Which of 12 crystals that contain nitrogen has a density of 7.8 g/cm³, within 0.3 g/cm³? We calculate the density for one candidate at a time, using LAK in VASP 6.6.1. The following table lists the mean atomic mass of the candidates, which is already known.

```
candidate          mean atomic mass (u)
KN2 (I4/mmm)                         22
VN (rock salt)                       32
MgGeN2 (R-3m)                        31
TiMo3N4 (P-3m1)                      49
Ta3MoN4 (P-6m2)                      87
Ga2InB2N5 (I-4m2)                    35
TaNb2CN2 (P3m1)                      68
ScAl3N4 (P-43m)                      23
InAlN2 (R3m)                         42
GaInAsN (Pm)                         68
TiVCN (P4/mmm)                       31
TiTaNbN3 (P3m1)                      61
```

The choice was guided by earlier results for crystals that contain nitrogen. In that group, those with a higher mean atomic mass mostly have a higher density.

First we calculate KN2. It gives 2.1 g/cm³. That value is too low. We move to a higher mean atomic mass and take TiTaNbN3, whose mean atomic mass is 61 u. The result is 9.4 g/cm³. A linear estimate from the last two results gives a mean atomic mass of about 52 u. TiMo3N4 is the closest of the remaining candidates, with 49 u. It gives 8.0 g/cm³. This is within the tolerance. So this crystal is the one, found after three runs.